The aim is to identify which of 9 crystals of space group P4/mmm has a Debye temperature of 392.0 K, within 10.0 K. The Debye temperature is calculated for one candidate at a time with PET-OMat-S in UPET 0.3.1. The mean atomic mass of each candidate is already known and is listed below.

```
candidate   mean atomic mass (u)
Nb2CuRu                       88
Al4CuRu                       45
TiNbCo2                       65
Nb5Cr4W                       86
Al5CuWMo                      60
HfTi3Nb2N6                    49
ZnSnSeS                       74
NiCu6Pt                       79
Cd3SnTe2S2                    97
```

Earlier results for crystals of space group P4/mmm show that those with a higher mean atomic mass mostly have a lower Debye temperature. This is used to guide the choice of candidates. The search begins with Nb5Cr4W, giving 288.1 K. To bring the value up, the next pick had a lower mean atomic mass. It was ZnSnSeS, whose mean atomic mass was 74 u, and the result was 267.1 K. The value obtained for ZnSnSeS runs counter to the rule of thumb, indicating that the mean atomic mass is not all that matters. The search is therefore continued. As the last result is too low, Al5CuWMo, with a lower mean atomic mass (60 u), was calculated next and gave 519.2 K. Joining the last two results by a straight line, the target corresponds to a mean atomic mass of approximately 67 u. The calculation for TiNbCo2, the nearest remaining candidate at 65 u, gave 393.1 K. The result lies within the tolerance, and the crystal is taken as the one that was looked for.